This section looks for a crystal among 10 crystals of space group P3m1 whose effective hole mass is 0.41 mₑ, give or take 0.06 mₑ. Candidates are calculated one by one with PBE in the unnamed code.

The table below summarizes what earlier calculations give for the minimum direct gap of each candidate.

| candidate | minimum direct gap (eV) |
|---|---|
| Zn6TeSe4S | 0.337 |
| CdS | 1.055 |
| Al3InN4 | 1.350 |
| Mg6TeSe4S | 1.532 |
| Al2Ga3InN6 | 1.034 |
| Sc2Al3BN6 | 2.488 |
| Mg3ZnHg2Te6 | 0.453 |
| Al3GaIn2P6 | 1.135 |
| AlBSbP | 1.093 |
| ScAlP2 | 1.801 |

Earlier results for crystals of space group P3m1 show that those with a larger minimum direct gap mostly have a larger effective hole mass, which helps guide the choice here.

Our first calculation, for Al3InN4, yields 0.71 mₑ. With the result above the target, we try CdS, whose minimum direct gap of 1.055 eV is smaller. Its result is 0.30 mₑ. From a linear estimate based on the last two results, the target lies at a minimum direct gap of about 1.134 eV. Among those left, Al3GaIn2P6 is nearest (1.135 eV) and gives 0.32 mₑ. The search ended without a match. Going by the results so far and the rule that guided the search, the wanted crystal should have a minimum direct gap between 1.135 eV and 1.350 eV, but none of the untried candidates falls in that range. The closest result was that of Al3GaIn2P6, at 0.32 mₑ.